This entry tracks a search for the strain along [001] under uniaxial stress that brings the uniaxial stress of Zr2HfTiO8 (I-42m) to 2.112 GPa, within 0.400 GPa, using PBE calculations in VASP. Calculations are available only at the following settings: -1.5, -0.75, +0.75 and +1.5 %.

At +1.5 %, the starting point, the result is 3.547 GPa. The value so far is too high. Since more stretching needs more tensile stress, the next setting to try is -0.75 %, which gives -1.920 GPa.

A straight line through the last two runs reaches the target at about +0.91 %. The nearest available setting is +0.75 %, which gives 1.867 GPa. The search is finished: the result lies within the tolerance, reached in three runs.